Adjustment of biaxial strain in the (001) plane to reach a chosen density for TiSiO4 (Cmmm)

Calculations with rigid-ion Morse in LAMMPS serve to establish the biaxial strain in the (001) plane at which TiSiO4 (Cmmm) attains a density of 4.09 g/cm³, within 0.01 g/cm³. The available runs are restricted to the settings -0.8, 0, +0.8 and +1.6 %.

The first run, at 0 %, gives 4.13 g/cm³. The last value was too high. Because stretching a crystal usually lowers its density, the search continued at +1.6 %, where the value is 4.05 g/cm³. A straight line through the last two runs reaches the target at about +0.80 %. The nearest available setting is +0.8 %, which gives 4.09 g/cm³. This lies within the tolerance, and the search is complete after three runs.